At which pressure does the lattice parameter c of Sr2TiO4 (I4/mmm) come to 12.35 Å, within 0.02 Å? Calculations with PBEsol in GPAW answer this. Calculations can be carried out for 0, 2, 4 and 8 GPa only, and at no other setting.

The search starts at 0 GPa, which gives 12.52 Å. The current value is too high. Since pressure usually shortens the lattice parameters, the next run uses 4 GPa. It gives 12.41 Å. A straight line through the last two runs reaches the target at about 6.2 GPa. The nearest available setting is 8 GPa, which gives 12.31 Å. The results for the adjacent settings 4 GPa and 8 GPa enclose 12.35 Å, yet each lies outside the tolerance. The closest result belongs to 8 GPa and amounts to 12.31 Å. Joining the two results by a straight line gives an estimate of about 6.4 GPa for the target.